Setting the pressure for a target volume per atom in YAgO2 (P6_3/mmc)

At which pressure does the volume per atom of YAgO2 (P6_3/mmc) reach 14.93 Å³, to within 0.09 Å³? Calculations with PBEsol in CP2K answer the question. The available runs cover 0, 4, 8, 12 and 16 GPa and nothing in between.

The search opens at 0 GPa, where the result is 16.39 Å³. So far the result is too high, and pressure lowers the volume per atom. That points the search toward 8 GPa, where the value becomes 15.40 Å³. A linear estimate based on the last two runs lands at about 11.8 GPa, so the next run uses 12 GPa, the nearest available setting. It gives 14.99 Å³. This lies close enough to the target to end the search.